Our aim is a mean nearest-neighbour distance of 2.505 Å for CoPd (Pm), within 0.002 Å. The setting to vary is the shear strain between [001] and [010], and each run is a PBEsol calculation in VASP. Runs can be done at 0, +2.25, +4.5 and +6.75 %, but not at any setting in between or beyond.

We start at 0 % and get 2.531 Å.

The value from the first run, taken at one end of the settings, is too high. Settings on one side are all that is left to try. Next comes +4.5 %, giving 2.505 Å. The run at +4.5 % gives 2.505 Å, which meets the target, so we stop after two runs.